We sought the biaxial strain in the (001) plane at which the density of Sc5InN6 (C2/m) reached 5.08 g/cm³ to within 0.01 g/cm³, using PET-MAD-S 1.6+D3(BJ) calculations in UPET. Runs were possible only at 0, +1, +2 and +3 %.

A first run at 0 % gave 5.16 g/cm³.

The result so far was too high. It is known that stretching a crystal usually lowers its density, so +1 % was chosen next and gave 5.09 g/cm³. The value was within the tolerance, which ended the search.